This entry searches 14 crystals of space group Cm for one whose band gap is 1.3 eV to within 0.1 eV. Candidates are calculated one after another with SCAN, using VASP. The crystal structures used here had been relaxed beforehand with r2SCAN. The mean atomic mass of every candidate is already known and is listed below.

| candidate | mean atomic mass (u) |
|---|---|
| AlGa2In3As6 | 80.03 |
| Zn2SeS | 60.45 |
| AlGa2B3N6 | 23.57 |
| Ga6SbAs3P2 | 68.90 |
| Zn2Cd3HgS6 | 71.75 |
| Pt3IrSi4 | 111.22 |
| Al2InBi2As | 110.28 |
| Al2PN | 24.74 |
| Si4GeSn3 | 67.64 |
| Ga3InN4 | 47.50 |
| Al6Ni3PtRu2 | 61.27 |
| TaNb2CoRu8 | 102.85 |
| Lu2ScNbO7 | 54.53 |
| Ge2As2Te4S | 93.06 |

Earlier results for crystals of space group Cm point to a tendency for the band gap to be smaller when the mean atomic mass is higher, and the search makes use of this. The crystal Ge2As2Te4S comes first, and its band gap turns out to be 0.2 eV. Since the result lies below the target, the next candidate should have a lower mean atomic mass. The crystal Zn2Cd3HgS6, with 71.75 u, gives 1.3 eV. This result lies within the tolerance, and the crystal is the one sought.